### Tuning the volume per atom of WMoO6 (Cmm2) through the strain along [100] under uniaxial stress

The aim is to find the strain along [100] under uniaxial stress at which WMoO6 (Cmm2) has a volume per atom of 14.71 Å³, to within 0.01 Å³. The runs use MACE-MPA-0 in MACE 0.3.16. The choice is limited to -1, 0, +1 and +2 %. Settings in between can't be run.

Run one is at 0 % and yields 14.61 Å³.

We are too low at the moment. Since stretching a crystal usually gives it more volume, +2 % is the sensible next step. It comes out at 14.72 Å³.

This meets the target, and we stop.

If exactly 14.71 Å³ is wanted, interpolation between runs points to about +1.82 %.